### Which strain along [001] under uniaxial stress gives GaHg (P2_13) the wanted transverse strain

This entry looks for the strain along [001] under uniaxial stress at which GaHg (P2_13) has a transverse strain of -0.6 %, within 0.1 %. The runs use PBE in VASP. Only -2, -1, +1 and +2 % can be used as settings.

Starting at -1 % gives a value of 0.5 %. A value that is too high calls for a change of setting. It is known that a crystal that is stretched in one direction usually shrinks across it. This points to +1 %. With +1 %, the value is -0.6 %. This is within the tolerance of the target. The search ends.